# Matching a target shear modulus among crystals that contain platinum

Among 11 crystals that contain platinum, we look for one with a shear modulus of 49 GPa, within 2 GPa, calculating each candidate separately with SevenNet-l3i5 in SevenNet 0.13.0.

The formation energy of each candidate is known from earlier calculations and is listed below.

| candidate | structure | formation energy (eV/atom) |
|---|---|---|
| PdPtSiGe | Pm | -0.559 |
| AlCuPtRu2 | I4mm | -0.294 |
| MnCo5Pt2 | I4/mmm | -0.067 |
| PdPtGe2 | Pmc2_1 | -0.479 |
| CoNiCuPt | Pmmm | -0.069 |
| FeCo2Pt | Cm | -0.075 |
| Nb6InPt | P-4m2 | -0.197 |
| Fe4CoNiPt2 | Pmmm | -0.211 |
| Fe3Ni3Pt2 | P-4m2 | -0.138 |
| InPt3 | Cu3Au type | -0.385 |
| Al3CuPt | P-3m1 | -0.642 |

The choice here is guided by earlier results for crystals that contain platinum: a higher formation energy mostly comes with a higher shear modulus.

The first candidate is AlCuPtRu2, and its shear modulus comes out as 69 GPa. To bring the value down, the search moves to a lower formation energy. With -0.479 eV/atom, PdPtGe2 is chosen, and it gives 25 GPa. Next comes InPt3, whose formation energy of -0.385 eV/atom is closest to the linear estimate of -0.378 eV/atom. Its result is 50 GPa. This is the crystal that was sought, and no further candidates need to be checked.